The aim was to find the share of Te replaced by S at which the lattice parameter a of HgTe (zinc blende) reached 6.2161 Å within 0.0300 Å. This was determined from PBEsol calculations in the unnamed code. The grid of settings comprised 0, 25, 50, 75 and 100 % only.

A first calculation was made at 75 % and gave 6.0372 Å.

As the first result lay below the target and its dependence on the setting was not yet known, the next run was made at 100 %. This gave 5.8762 Å.

A straight line through the last two runs reached the target at about 47 %. The nearest available setting was 50 %, which gave 6.1963 Å.

With this result inside the tolerance, the search ended.